## Search over biaxial strain in the (0001) plane for a prescribed volume per atom of Co2Pd (CdI2 type)

Objective: find the biaxial strain in the (0001) plane at which the volume per atom of Co2Pd (CdI2 type) reaches 12.1 Å³ within 0.1 Å³. Each run is a MACE-MPA-0 calculation in MACE. Runs are available only at the following settings: -3, -2, -1 and 0 %.

Run 1, at 0 %: 12.7 Å³. Because stretching a crystal usually gives it more volume, and the value obtained so far is too high, the search moves to -1 %. This run gives 12.5 Å³. A straight line through the two most recent results crosses the target at approximately -3.0 %. Calculated at -3 %: 12.1 Å³. This is within the tolerance, and the search ends.